Crystals of space group Imm2 that contain arsenic screened for a target formation energy

From a set of 13 crystals of space group Imm2 that contain arsenic, a crystal with a formation energy of -0.50 eV/atom (tolerance 0.02 eV/atom) is sought. The calculations are carried out with PBE in SIESTA, for one candidate at a time.

For all candidates, the mean atomic mass is available in advance, as shown below.

\begin{tabular}{lr}
\hline
candidate & mean atomic mass (u) \\
\hline
Al5AsP4 & 33 \\
AlGa2As2P & 58 \\
Ti2AlAs & 49 \\
AlGa2As2N & 55 \\
Al3As2P & 44 \\
GaIn4As5 & 90 \\
Al2In3As5 & 77 \\
In5Sb4As & 114 \\
Al4In4BiAs7 & 81 \\
Ta2AsP & 117 \\
Ga3In2As5 & 81 \\
In5AsP4 & 77 \\
Al2InAsP2 & 51 \\
\hline
\end{tabular}

Earlier results for crystals of space group Imm2 that contain arsenic show that those with a higher mean atomic mass mostly have a higher formation energy. This trend guides the choice of the next candidate.

The initial calculation, for Al2In3As5, returns -0.34 eV/atom. With the value too high, Al2InAsP2 is chosen next for its lower mean atomic mass of 51 u. The calculation returns -0.47 eV/atom. A straight line through the last two results puts the target at a mean atomic mass of about 45 u. Among the remaining candidates, Al3As2P comes nearest, with 44 u, and it gives -0.55 eV/atom. Linear estimation from the two latest results points to a mean atomic mass near 48 u. The remaining candidate closest to this is Ti2AlAs (49 u), for which the result is -0.49 eV/atom. This lies within the tolerance around the target of -0.50 eV/atom, so this crystal is the one sought. The search required four runs.